We seek the biaxial strain in the (010) plane at which AlIn3Sb4 (Cm) has a density of 5.071 g/cm³. A deviation of 0.010 g/cm³ is accepted. The density is calculated with r2SCAN, using VASP 6.6.1. Only the settings 0, +1, +2 and +3 % can be computed. Values between them are not available.

We begin at 0 %. The result is 5.290 g/cm³. The current value is too high. We recall that stretching a crystal usually lowers its density. This points to +1 % as the next setting, and the calculation gives 5.219 g/cm³. A straight line through the last two runs reaches the target at about +3.1 %. The nearest available setting is +3 %. It gives 5.073 g/cm³. That value falls within the tolerance, and the search stops here.